To determine the biaxial strain in the (001) plane at which Al2GeSe (I-42d) attains a mean nearest-neighbour distance of 2.4504 Å, within 0.0010 Å, a series of r2SCAN calculations was carried out in VASP. Calculations are available only at -2.4, -1.6, -0.8 and 0 %, so the search is confined to these settings.

The value obtained at 0 %, the starting point, is 2.4574 Å. Because stretching a crystal usually moves its atoms apart, a result that is too high points to the side of the range where -1.6 % lies, and the run at that setting gave 2.4445 Å. From the last two runs, a linear estimate puts the target at roughly -0.87 %. The closest setting that can be used is -0.8 %, where the value is 2.4509 Å. That result falls within the tolerance, which brought the search to an end.